Runs with MEAM in LAMMPS are used to find the biaxial strain in the (010) plane at which the volume per atom of MnFeCo2Ni4 (Pmm2) equals 11.314 Å³ within 0.006 Å³. Calculations are available only at the following settings: -0.5, 0, +0.5 and +1 %.

Starting at 0 %, the run gives 11.274 Å³. The value so far is too low. Since stretching a crystal usually gives it more volume, the next run moves to +0.5 %, which gives 11.316 Å³. That falls within the tolerance, which ends the search. It took two runs in total.